For LaCrGe3 (P6_3/mmc), the strain along [11-20] under uniaxial stress is sought at which the transverse strain comes to 0.7 % (within 0.1 %). Calculations with PBE in Quantum ESPRESSO 7.5 were used for this. Calculations can be carried out at -3, -1.5, +1.5 and +3 % only.

The initial run was done at +1.5 % and yields -0.3 %.

The value so far is too low. Since a crystal that is stretched in one direction usually shrinks across it, the next run uses -1.5 %, which gives 0.3 %.

A straight line through the last two runs reaches the target at about -3.5 %. The nearest available setting is -3 %, which gives 0.7 %.

The target of 0.7 % is thus met within tolerance, and the search stops here.